Using PBEsol in Quantum ESPRESSO, we look for the pressure that gives NaMo2O4 (I4_1/amd) a lattice parameter a of 6.5962 Å, within 0.0040 Å. Only a discrete set of settings can be examined here, namely 0, 3, 6 and 9 GPa.

A first calculation at 0 GPa yields 6.6457 Å. The value so far is too high. Since pressure usually shortens the lattice parameters, the next setting lies on the side that corrects this, and it is 6 GPa. It gives 6.5987 Å. That is within the tolerance, and the search stops here.